# Adjustment of strain along [11-20] under uniaxial stress to reach the required uniaxial stress of Sc2O3 (R3m)

The objective was a uniaxial stress of 1.454 GPa (tolerance 0.300 GPa) for Sc2O3 (R3m), adjusted through the strain along [11-20] under uniaxial stress. Runs were done in SIESTA 5.4.2 with PBEsol. Only the settings -2.4, -1.2, +1.2 and +2.4 % were available for runs.

The search started at +2.4 %, which gave 2.881 GPa. It was known that more stretching needs more tensile stress. As the current value was too high, the search moved to -1.2 %, which gave -1.669 GPa. A linear estimate from the last two results put the target at about +1.3 %. The run was made at +1.2 %, the closest setting, and gave 1.524 GPa. The result met the target of 1.454 GPa within the tolerance, so no further runs were made.